# Finding the thickness of a film with (010) faces that gives Ga3InAs2P2 (Cm) a target ionisation energy

We search for the thickness of a film with (010) faces that sets the ionisation energy of Ga3InAs2P2 (Cm) to 5.141 eV within 0.008 eV. Each run uses PBEsol in VASP. Calculations are available only at 4, 6, 8 and 10 Å.

We begin with 10 Å, which gives 5.087 eV. The opening run, at an extreme setting, returns too low a value. This leaves settings on one side only. With 6 Å, the result is 5.155 eV. The values at 6 Å and 10 Å lie on either side of the target. A run at 8 Å in between yields 5.136 eV. It matches 5.141 eV within the tolerance. The search ends after three runs.